Tuning the minimum direct gap of La2Ti2O7 (Fd-3m) by biaxial strain in the (001) plane

Target: minimum direct gap of La2Ti2O7 (Fd-3m) at 2.940 eV ± 0.020 eV. Variable: biaxial strain in the (001) plane. Method MS2, program VASP 6.6.1. Relaxation was done separately, with r2SCAN. Runs are available only at 0, +1, +2 and +3 %.

Start at 0 %. Result: 3.253 eV. Result of the first run is above the target. That run already sat at the limit of the range, so the search can only move one way. +2 % gives 3.054 eV. Estimate by straight line: +3.1 %. Next run at +3 %: 2.947 eV. The result is close enough to 2.940 eV. Search ends.